There are 12 crystals that contain ruthenium to choose from. We want one whose volume per atom is 12.5 Å³, to within 0.1 Å³. The volume per atom is calculated for each candidate in turn, with MACE 0.3.16 at the MACE-MPA-0 level.

Known values of mean atomic mass for the candidates:

```
candidate       structure  mean atomic mass (u)
VRuGe2            Heusler                  74.3
ZrRuP               P-62m                  74.4
Co2RuSi6            P-3m1                  43.0
RhRu3          Cu3Au type                 101.5
PtRu2               P-62m                 132.4
IrRu3               P-6m2                 123.9
Zr3CoRuWSi3            Pm                  78.0
Co2NiRu               R3m                  69.4
Ca2RuSnO6            I4/m                  39.6
HfRuSi       half-Heusler                 102.5
HfRuPb2O6          P4/mmm                  79.0
AlGaCoRu             P4mm                  64.2
```

In earlier results for crystals that contain ruthenium, candidates whose mean atomic mass is higher mostly have a volume per atom that is larger. We rely on this when choosing.

1. Candidate 1 is PtRu2. It gives 14.2 Å³.
2. Since the value is too high, we look for a lower mean atomic mass. HfRuSi has 102.5 u. It gives 18.3 Å³.
3. The rule of thumb fails for HfRuSi. Its result moved away from the target, so the mean atomic mass is not the whole story. Since the value is too high, we look for a lower mean atomic mass. Ca2RuSnO6 has 39.6 u. It gives 12.5 Å³.

This crystal matches the target within the tolerance. The search is done.